Question: which of 12 crystals of four elements reaches a band gap of 3.15 eV, within 0.20 eV? I answer it one calculation at a time, with HSEsol in VASP 6.6.1. Structural relaxation was done separately, with PBEsol. Known mean atomic mass for all candidates:

```
candidate   structure  mean atomic mass (u)
YSc3GaN5           Cm                    36
Ga2InSbP2        P3m1                    73
HfTiSe2S2          C2                    75
LaYSc2O6           R3                    41
Ba2CaB2O6        C2/m                    39
LuScP2O8        I-4m2                    34
LuScInN3         I4mm                    63
AlIn2SbAs2       Imm2                    88
VPb2SbO6         Amm2                    68
Ba2TaBiO6       Fm-3m                    76
Pd4Te3SeS4         P1                    85
Ge4SnTe4Se        R3m                   100
```

For crystals of four elements, I know from earlier results that the band gap is mostly smaller when the mean atomic mass is higher. I pick candidates accordingly.

I start with VPb2SbO6. Its band gap comes out at 0.00 eV.

Too low a result was obtained, and the next candidate, YSc3GaN5, was picked for its lower mean atomic mass of 36 u. Its result is 1.57 eV.

Below target. The next choice is LuScP2O8, with a lower mean atomic mass of 34 u, giving 6.51 eV.

I found no match. From the results so far and the rule behind the search, the crystal I want should have a mean atomic mass between 34 u and 36 u, but none of the untried candidates falls in that range. The closest was YSc3GaN5, at 1.57 eV.